Which of the 10 crystals of space group P4mm reaches an effective hole mass of 1.30 mₑ, within 0.05 mₑ? The candidates are calculated in turn with r2SCAN+rVV10, using VASP.

Earlier calculations give the band gap for each candidate, as shown below.

<table>
<tr><th>candidate</th><th>band gap (eV)</th></tr>
<tr><td>Pb4TeSe3</td><td>0.386</td></tr>
<tr><td>MgSnS2</td><td>0.918</td></tr>
<tr><td>MgSn5S6</td><td>0.360</td></tr>
<tr><td>Zn2GeSn3O6</td><td>1.393</td></tr>
<tr><td>Ba2GeSnF8</td><td>3.910</td></tr>
<tr><td>GePbO2</td><td>1.044</td></tr>
<tr><td>CdGeO2</td><td>0.729</td></tr>
<tr><td>GeSnS2</td><td>0.333</td></tr>
<tr><td>PtGeO2</td><td>0.855</td></tr>
<tr><td>Pb2SeS</td><td>0.478</td></tr>
</table>

Earlier results for crystals of space group P4mm show that those with a larger band gap mostly have a larger effective hole mass. This guides the choice of the next candidate.

The first candidate is GeSnS2, and its effective hole mass comes out as 0.30 mₑ.

Since the value lies below the target, Zn2GeSn3O6 follows, with its larger band gap of 1.393 eV. It yields 0.83 mₑ.

This is too low, so a crystal with a larger band gap is chosen next: Ba2GeSnF8, with a band gap of 3.910 eV. It gives 2.90 mₑ.

The rule guiding the search and the values computed so far both point to a band gap from 1.393 eV to 3.910 eV. Every candidate not yet tried lies outside this interval. The search therefore ends after three runs, with Zn2GeSn3O6 closest at 0.83 mₑ.